Calculations with PBEsol in VASP were used to find at which biaxial strain in the (001) plane the isotopically pure lattice thermal conductivity at 300 K of SrF2 (fluorite) came to 10.8 W/(m K), within 0.2 W/(m K). The runs were restricted to the following settings: -2.4, -1.6, -0.8 and 0 %.

A first calculation at 0 % yielded 8.8 W/(m K). The first run, at an extreme setting, had fallen short of the target. With only one direction open, −0.8 % came next. Its result was 9.8 W/(m K).

A straight line through the last two runs reached the target at about −1.60 %. The nearest available setting, −1.6 %, gave 10.8 W/(m K). The target of 10.8 W/(m K) was thereby met within the tolerance, and the search ended after three runs.

All runs were recorded in the table below, in the order in which they were carried out.

```
strain (%)  lattice thermal conductivity at 300 K, single isotopes (W/(m K))
0                                                                        8.8
−0.8                                                                     9.8
−1.6                                                                    10.8
```